At what strain along [010] under uniaxial stress does the volume per atom of ZrTi2GeO8 (P2) come to 12.272 Å³, within 0.006 Å³? Calculations with PBE in Quantum ESPRESSO 7.5 answer this. The runs are restricted to -1.5, 0, +1.5 and +3 %.

Initially, at 0 %, the value is 12.232 Å³.

The value so far is too low. Since stretching a crystal usually gives it more volume, the next run uses +3 %, which gives 12.314 Å³.

By a straight line through the two latest runs, the target lies at about +1.5 %, so +1.5 % is next, giving 12.272 Å³.

This meets the target within the tolerance and concludes the search.

The runs are tabulated below in order of execution.

```
strain (%)  volume per atom (Å³)
0                         12.232
3                         12.314
1.5                       12.272
```